Looking for the right band gap among crystals that contain aluminium

Which of 9 crystals that contain aluminium has a band gap of 2.834 eV, within 0.100 eV? Calculations with v2-sregTM in VASP 6.6.1, one candidate at a time, can find out. The atoms sit where a prior relaxation with r2SCAN placed them. For every candidate, the mean atomic mass is known in advance, as follows.

\begin{tabular}{lr}
\hline
candidate & mean atomic mass (u) \\
\hline
AlGaIn2N4 (P3m1) & 48 \\
Ga3AlAs4 (P-43m) & 67 \\
Sc2AlGaN4 (P3m1) & 30 \\
Al2PtIr (R-3m) & 110 \\
AlIr (CsCl type) & 110 \\
Al3Ir5 (Cmmm) & 130 \\
CaMgAlAgS4 (I-4) & 41 \\
AlGaSbAs (Pmm2) & 73 \\
TiAlCo2 (P4/mmm) & 48 \\
\hline
\end{tabular}

Guided by earlier results for crystals that contain aluminium, the search relies on the finding that those with a higher mean atomic mass mostly show a smaller band gap.

To begin, Al3Ir5 is calculated. Its band gap is 0.000 eV.

Since the value is below the target, CaMgAlAgS4 follows, its mean atomic mass of 41 u being lower. It returns 2.398 eV.

Below the target, then. Next in line is Sc2AlGaN4, chosen for its lower mean atomic mass of 30 u, and it gives 2.834 eV.

That matches the target of 2.834 eV, so this crystal is the one sought.